**Which of the crystals that contain bismuth has the wanted band gap**

We want to find, among 15 crystals that contain bismuth, a crystal whose band gap is 0.65 eV, allowing 0.10 eV. The band gap is calculated for one candidate after another with AM05 in SIESTA 5.4.2. Before these calculations, the structures had been relaxed with a different method, PBEsol. For every candidate we already have the mean atomic mass, and the table gives it.

```
candidate	structure	mean atomic mass (u)
TaPb2BiO6	Amm2	90.0
Cd2Ge2BiAs2P	C2	95.0
Ba2TaBiO6	Amm2	76.1
Ge2Bi2Te5	Cm	133.5
BiVO4	I4_1/a	54.0
LaAl2BiO6	I-42m	49.8
ScBiO3	cubic perovskite	60.4
Sn2Bi2Te5	Cm	143.7
LaAl2BiO6	P4_2/mcm	49.8
AlBiS3	P2_1/m	66.4
InAgBi	Imm2	143.9
Sr2NbBiO6	P4/mmm	57.3
GaBiS3	P2_1/m	75.0
Ge2BiSbTeSe4	Cm	102.2
InAu3BiSb	P2_1/m	172.7
```

For crystals that contain bismuth, earlier results suggest that where the mean atomic mass is higher, the band gap is mostly smaller. That points us toward the next candidate. We start with AlBiS3, which gives 1.40 eV. That is too high, so we turn to a crystal with a higher mean atomic mass: Cd2Ge2BiAs2P, whose mean atomic mass is 95.0 u. It gives 0.00 eV. The straight line through the two most recent results meets the target at a mean atomic mass near 81.7 u. So Ba2TaBiO6 is next, at 76.1 u, and it gives 0.58 eV. With this crystal the target of 0.65 eV is met, and the search ends after three runs.